The aim is to find the share of Ba replaced by Sr at which the density of Ba2ZrSnO6 (P4/mmm) reaches 6.50 g/cm³ within 0.05 g/cm³. Each run uses PBEsol in the unnamed code. Only the settings 0, 25, 50, 75 and 100 % are available for calculation.

The first run, at 100 %, gives 5.82 g/cm³. At the starting setting, which lies at one end of the range, the value came out too low. All remaining candidates lie on one side of this setting. Of these, 50 % was run next. Its result is 6.29 g/cm³. The last two runs, joined by a straight line, point to about 28 %. The closest available setting, 25 %, gives 6.51 g/cm³. This result matches the target of 6.50 g/cm³ within the tolerance. The search ends here, after three runs.